### Search over share of Br replaced by Cl for a target volume per atom of Sc2PBr3 (P4/mmm)

It is to be determined at which share of Br replaced by Cl the volume per atom of Sc2PBr3 (P4/mmm) is 24.734 Å³, with a tolerance of 0.100 Å³. PET-MAD-S 1.6 calculations in UPET 0.3.1 are used for this. The runs are limited to 0, 33.3, 66.7 and 100 %, and no other settings can be calculated.

A first run was made at 100 %, giving 22.856 Å³.

As the value from the first run, made at the edge of the available settings, was too low, only settings on one side are left to be considered. The run with 66.7 % gives 23.963 Å³.

According to a straight line through the last two points, the target lies at about 44 %. A run at the nearest setting, 33.3 %, yielded 24.801 Å³.

The tolerance is met, so the search is ended here.